### Search among crystals of space group P-4m2 for a given minimum optical phonon frequency

Using PET-OMat-S+D3(BJ) in UPET 0.3.1, candidates from 10 crystals of space group P-4m2 are calculated one after another to find a minimum optical phonon frequency of 62 cm⁻¹, within 5 cm⁻¹.

For each candidate, the bulk modulus is already known from earlier calculations:

<table>
<tr><th>candidate</th><th>bulk modulus (GPa)</th></tr>
<tr><td>InAlSb2</td><td>45.49</td></tr>
<tr><td>AlGaIn2As4</td><td>61.50</td></tr>
<tr><td>AlGaIn2P4</td><td>74.34</td></tr>
<tr><td>CuInS2</td><td>73.20</td></tr>
<tr><td>AlGaIn2Sb4</td><td>45.02</td></tr>
<tr><td>Al4AsP3</td><td>83.94</td></tr>
<tr><td>CsRbMgSe2</td><td>25.48</td></tr>
<tr><td>YGaN2</td><td>131.22</td></tr>
<tr><td>AlInBi2</td><td>38.46</td></tr>
<tr><td>InAlN2</td><td>160.23</td></tr>
</table>

Among crystals of space group P-4m2, a higher bulk modulus has mostly gone with a higher minimum optical phonon frequency in earlier results. The choice of candidates follows this trend. For AlGaIn2Sb4, the first candidate, the minimum optical phonon frequency comes out as 35 cm⁻¹. Too low. Next comes AlGaIn2As4, whose bulk modulus is higher, at 61.50 GPa, and its result is 46 cm⁻¹. The last two results, joined by a straight line, point to a bulk modulus near 85.47 GPa. Next is Al4AsP3, whose bulk modulus of 83.94 GPa is closest, and it gives 88 cm⁻¹. A straight line through the last two results puts the target at a bulk modulus of about 70.05 GPa. Of those left, CuInS2 comes nearest (73.20 GPa), and it gives 59 cm⁻¹. Here the search stops, since this crystal meets the target within the tolerance.